Goal: a minimum direct gap of 3.51 eV, within 0.10 eV, among 11 films that contain aluminium. Candidates are calculated singly with PBE in VASP 6.6.1.

From earlier calculations, the candidates have the following mean nearest-neighbour distances:

| candidate | crystal structure | film | mean nearest-neighbour distance (Å) |
|---|---|---|---|
| AlGa2SbP2(11-20) | P3m1 | 8.1 Å | 2.4154 |
| Sc2Al2InN5(110) | C2/m | 8.8 Å | 1.9763 |
| ScAlN2(11-20) | P3m1 | 8.4 Å | 1.9125 |
| AlGa3AsP3(010) | Cm | 5.9 Å | 2.3746 |
| AlIn4SbP4(010) | Cm | 6.3 Å | 2.5181 |
| LaAlO3(11-20) | R-3c | 10.8 Å | 1.9851 |
| Al2SeS(100) | Pmn2_1 | 11.2 Å | 2.3014 |
| LiAlO2(11-20) | R-3m | 8.4 Å | 1.8880 |
| AlInP2(11-20) | R3m | 6.1 Å | 2.4036 |
| AlIn4P5(100) | Imm2 | 6.2 Å | 2.4831 |
| NaAlO2(010) | Pna2_1 | 3.5 Å | 1.8389 |

Guide for the search: in earlier results for films that contain aluminium, a larger mean nearest-neighbour distance mostly came with a smaller minimum direct gap.

The first candidate is AlInP2(11-20), with a minimum direct gap of 0.68 eV. The result is too low. With a smaller mean nearest-neighbour distance of 1.8880 Å, LiAlO2(11-20) is next and gives 3.52 eV. This crystal is the one sought, and the search ends.